Target: a band gap of 1.10 eV, within 0.06 eV. Candidates: 8 crystals of space group P6_3mc that contain nitrogen. Each is calculated in turn with LDA in SIESTA.

The volume per atom of each candidate is known from earlier calculations. The table lists them.

```
candidate  volume per atom (Å³)
RuMoCN                     9.91
NaSnN                     16.93
AgSnN                     15.52
MoN                        9.73
CuCSN                     16.18
CuTeCN                    22.54
RuWCN                     10.08
LiSnN                     14.70
```

The choice follows a trend seen in earlier results for crystals of space group P6_3mc that contain nitrogen. There, a larger volume per atom mostly means a larger band gap.

Starting with AgSnN gives a band gap of 0.00 eV. Too low. Next is a crystal with a larger volume per atom, CuTeCN at 22.54 Å³. Result: 1.52 eV. That is too high. So the next candidate has a smaller volume per atom: NaSnN, with 16.93 Å³. It gives 1.14 eV. This crystal meets the target. Done.